**Reaching a target lattice parameter a in MgZn2O3 (Imm2) by adjusting the pressure**

The target is a lattice parameter a of 3.190 Å for MgZn2O3 (Imm2), with a tolerance of 0.003 Å. Runs with vdW-DF-cx in SIESTA 5.4.2 are made at different values of the pressure until it is met. Runs can be carried out at 0, 5, 10 and 15 GPa, and at no other setting.

The search begins at 0 GPa, which yields 3.260 Å. Because pressure usually shortens the lattice parameters, the search can respond to a value that is too high in a definite way. It continues with 10 GPa. That run gives 3.190 Å. This meets the target of 3.190 Å within the tolerance. Two runs were needed in total.